# Screening crystals of space group P4/mmm to match a target Debye temperature

In this example we had 12 crystals of space group P4/mmm and wanted to find one with a Debye temperature of 599.1 K, within 20.0 K. We calculated the Debye temperature with PET-OMAD-S in UPET, one candidate at a time.

The mean atomic mass of each candidate was known beforehand and is listed below.

```
candidate,mean atomic mass (u)
Al2NiRh,53.89
Nb2CuRu,87.61
CuAu,130.26
Y2BiAs,115.43
ZrMoCN,53.30
Li2InPb,83.97
SrCaF4,33.95
LaY,113.91
AuPd,151.69
TiTa2Ru3,118.83
HfTiC2,62.59
Sc2GaAg,66.88
```

Among crystals of space group P4/mmm, a higher mean atomic mass had mostly gone together with a lower Debye temperature in earlier results. This pattern helped us decide which candidate to try.

As the first candidate we took AuPd. The result was 203.1 K. We were below the target. Following the rule of thumb, we tried HfTiC2, whose mean atomic mass of 62.59 u is lower. The result was 611.6 K. Its result fell within the tolerance of the target, and we ended the search after two runs.